Among 10 crystals of space group I-4m2, we search for a minimum direct gap of 4.939 eV, with a tolerance of 0.200 eV. The minimum direct gap is calculated for one candidate after another, with PBE0@PBE in GPAW. The crystal structures were relaxed with PBE before these calculations. For each candidate, the mean atomic mass is known in advance. The values are listed here.

```
candidate	mean atomic mass (u)
ZnCd2Te3	112
YTaSi2O8	38
ZnCd2Se3	88
HfSi2GeO8	36
AlIn2N3	50
K5SrCaP3	42
AlB2N3	15
ZnCd2S3	64
HfGe2SnO8	48
YTaGe2O8	45
```

Earlier results for crystals of space group I-4m2 show a trend. Those with a higher mean atomic mass mostly have a smaller minimum direct gap. I used this to choose the next candidate.

1. The first candidate is K5SrCaP3. Its minimum direct gap comes out as 1.681 eV.
2. The result is below the target. The next candidate should have a lower mean atomic mass. We choose AlB2N3, at 15 u. It gives 5.668 eV.
3. The value is too high, so the next crystal needs a higher mean atomic mass. We try HfSi2GeO8 (36 u) and get 3.621 eV.

The closest result was AlB2N3's, at 5.668 eV. It is still outside the range where the wanted crystal should be. That range is 15 u to 36 u for the mean atomic mass, based on the results so far and the search rule. No untried candidate falls inside it, so the search ends here.